Screening of indium-doped crystals for a given change in volume per atom

We sought the crystal among 11 indium-doped crystals whose change in volume per atom is 2.72 %, within 0.20 %. The change in volume per atom was calculated for one candidate at a time with MACE-MPA-0 in MACE 0.3.16.

Previous calculations give the distance to the site's neighbours of all candidates. They are summarised in the table that follows.

| candidate | crystal structure | defect | mean distance to neighbours (Å) |
|---|---|---|---|
| ZnCdGe2P4 | I-4 | In-doped, cell of 32 atoms | 2.58 |
| Al4RuMo | Cmmm | In-doped, cell of 36 atoms | 2.90 |
| Ca2NiN2 | I4/mmm | In-doped, cell of 30 atoms | 2.01 |
| ZnSnSb2 | I-42d | In-doped, cell of 32 atoms | 2.84 |
| SnPbSe2 | R-3m | In-doped, cell of 28 atoms | 3.00 |
| HfPtSi | Pnma | In-doped, cell of 24 atoms | 2.80 |
| LaTaSi2O8 | I-4m2 | In-doped, cell of 36 atoms | 2.12 |
| ZrO2 | Pca2_1 | In-doped, cell of 24 atoms | 2.27 |
| Si7C | Pmm2 | In-doped, cell of 32 atoms | 2.60 |
| Co3NiSi8 | Pm-3m | In-doped, cell of 24 atoms | 2.47 |
| MgScGaO4 | R3m | In-doped, cell of 28 atoms | 2.09 |

In earlier results for indium-doped crystals, crystals whose distance to the site's neighbours is larger mostly have a smaller change in volume per atom. We rely on this trend when selecting candidates.

In-doped ZnSnSb2 was calculated first and gave a change in volume per atom of 0.08 %. To raise the result, the next candidate needed a smaller distance to the site's neighbours. In-doped Co3NiSi8, with 2.47 Å, gave 2.70 %. It is therefore the crystal that was looked for. The search required two runs.